Task: among 12 crystals of three elements, identify one whose minimum direct gap is 1.15 eV to within 0.10 eV. The minimum direct gap is obtained with SCAN calculations in VASP 6.6.1, one crystal at a time. The crystal structures had previously been relaxed with r2SCAN.

Each candidate's mean atomic mass is already available and is listed here.

| candidate | mean atomic mass (u) |
|---|---|
| Al3Ga2Sb5 (Imm2) | 82.92 |
| Zn2SnF6 (P-62m) | 40.38 |
| LiInS2 (I-42d) | 46.47 |
| Y4P2Te3 (P-43m) | 88.93 |
| AgNbO3 (R3c) | 49.75 |
| Si2CO6 (C222) | 18.24 |
| Zr3TiSe8 (Pmm2) | 79.44 |
| ZrTi3O8 (C222) | 30.23 |
| Y4S3O3 (P2/m) | 49.98 |
| GaAlN2 (P3m1) | 31.18 |
| NaSbO2 (C2/c) | 44.19 |
| Zn2CdTe3 (P3m1) | 104.33 |

Earlier results for crystals of three elements show that those with a higher mean atomic mass mostly have a smaller minimum direct gap. This guides the choice.

The calculation for Si2CO6, taken first, gives 6.75 eV. The result is too high, so a crystal with a higher mean atomic mass comes next: Zn2CdTe3, with a mean atomic mass of 104.33 u. It gives 1.11 eV. The result agrees with the target of 1.15 eV within the tolerance, so this is the crystal sought.